Search over pressure for a chosen band gap of HfSi2GeO8 (P3m1)

The band gap of HfSi2GeO8 (P3m1) depends on the pressure, and r2SCAN runs in GPAW are used to find where it reaches 4.962 eV, within 0.009 eV. The workflow accepts 0, 1.5, 3 and 4.5 GPa as settings and no others.

The initial run is made at 0 GPa and gives 4.825 eV. Only settings on one side of the first run remain, since that run sat at the end of the range and fell below the target. Running 3 GPa gives 4.966 eV.

That lies within the tolerance, which ends the search. Interpolation between the runs places the exact value of 4.962 eV at about 2.91 GPa.